The search covers 11 films with (010) faces that contain phosphorus and looks for an ionisation energy of 5.35 eV within 0.04 eV. Each candidate is calculated in turn with PBE in VASP. Earlier calculations give the band gap of each candidate:

```
candidate          crystal structure                   film  band gap (eV)
ZnSnAsP(010)                      Cc                  8.2 Å          0.644
Ga3Sb2P(010)                    Imm2                 12.7 Å          0.235
Al2GaAs2P(010)                  Imm2                  6.0 Å          0.490
Ga4SbAs2P(010)                    Cm                  6.2 Å          0.290
AlIn2SbP2(010)                  Imm2                 10.7 Å          0.465
Al2GaIn2P5(010)                   Cm                  8.0 Å          1.421
Al2Ga4Sb4AsP(010)                  –  9 Å, P at the surface          0.657
Al6As5P(010)                      Cm                 12.1 Å          1.061
Al3BP4(010)                       Cm                  5.6 Å          0.746
MgSiP2(010)                   Pna2_1                  8.1 Å          1.596
AlGa3As2P2(010)                   Cm                  8.0 Å          1.207
```

For films with (010) faces that contain phosphorus, the ionisation energy is mostly higher where the band gap is larger, according to earlier results. The next candidate is chosen on this basis. The search starts with Al3BP4(010), whose ionisation energy comes out as 5.52 eV. This is too high, so the next candidate has a smaller band gap: Al2GaAs2P(010), with 0.490 eV. It gives 5.35 eV. The search stops here, since this crystal matches 5.35 eV.